**Finding a wanted maximum gap near the Fermi level among sulfur-doped crystals that contain nitrogen**

I have 16 sulfur-doped crystals that contain nitrogen to choose from and want one with a maximum gap near the Fermi level of 1.417 eV, within 0.100 eV. The maximum gap near the Fermi level is calculated with PBEsol in Quantum ESPRESSO, candidate by candidate.

The table shows the distance to the site's neighbours of the candidates, taken from earlier calculations.

| candidate | crystal structure | defect | mean distance to neighbours (Å) |
|---|---|---|---|
| Si2N2O | Cmc2_1 | S-doped, cell of 30 atoms | 2.23 |
| ScIn5N6 | R3 | S-doped, cell of 24 atoms | 2.53 |
| ZnSiN2 | P3m1 | S-doped, cell of 36 atoms | 2.08 |
| Si2GeN4 | P2_1/m | S-doped, cell of 28 atoms | 2.20 |
| Sc3InN4 | R-3m | S-doped, cell of 32 atoms | 2.45 |
| YSc2InN4 | Pmmm | S-doped, cell of 32 atoms | 2.50 |
| GaAl3N4 | Pm-3m | S-doped, cell of 32 atoms | 2.27 |
| Ge3Sn3N8 | P-6 | S-doped, cell of 28 atoms | 2.46 |
| YScInN3 | P-3m1 | S-doped, cell of 36 atoms | 2.54 |
| BN | wurtzite | S-doped, cell of 36 atoms | 1.80 |
| GaInN2 | P3m1 | S-doped, +1% biaxial strain in the (0001) plane, cell of 36 atoms | 2.38 |
| Sc2AlInN4 | I4/mmm | S-doped, cell of 32 atoms | 2.41 |
| LaBN2 | P-1 | S-doped, cell of 24 atoms | 1.82 |
| Ge3N4 | Fd-3m | S-doped, cell of 28 atoms | 2.32 |
| Ge2SiN4 | Pm | S-doped, cell of 28 atoms | 2.21 |
| Hf3Ge3N8 | R3 | S-doped, cell of 28 atoms | 2.41 |

Among sulfur-doped crystals that contain nitrogen, a larger distance to the site's neighbours mostly goes with a smaller maximum gap near the Fermi level, as earlier results show. This tells me which candidate to try.

1. The first candidate is S-doped BN. Its maximum gap near the Fermi level comes out as 3.969 eV.
2. Too high, so the next candidate should have a larger distance to the site's neighbours. I pick S-doped GaAl3N4, with 2.27 Å, which gives 1.463 eV.

That matches the target of 1.417 eV, and I stop after two runs.